For 12 crystals that contain tin, the question is which one reaches a band gap of 2.435 eV within 0.050 eV. One candidate after another is calculated with PBE+D3(BJ), using VASP. The calculations start from structures previously relaxed with PBE.

The table below gives the mean atomic mass of each candidate, which is available in advance.

```
candidate          mean atomic mass (u)
La5Sn3 (P6_3/mcm)                 131.3
ZnSnO3 (R-3)                       46.4
GeSnO4 (P2_1/c)                    42.6
InAgSn (Cm)                       113.8
SnO2 (rutile)                      50.2
ZnSnO3 (C2/m)                      46.4
GeSnO4 (Cmmm)                      42.6
Si5SnC6 (P31m)                     27.6
Hg5Sn (R32)                       186.9
Si4SnC5 (P3m1)                     29.1
Sn5Bi3 (R3m)                      152.6
GeSnSe4 (Cmmm)                     84.5
```

Previous results show a trend within crystals that contain tin: a higher mean atomic mass mostly goes with a smaller band gap. The search uses this to choose.

The search starts with Si4SnC5, whose band gap is found to be 0.620 eV. This is too low, so a crystal with a lower mean atomic mass comes next: Si5SnC6, whose mean atomic mass is 27.6 u. It gives 2.469 eV. That crystal meets the target of 2.435 eV, and the search stops here.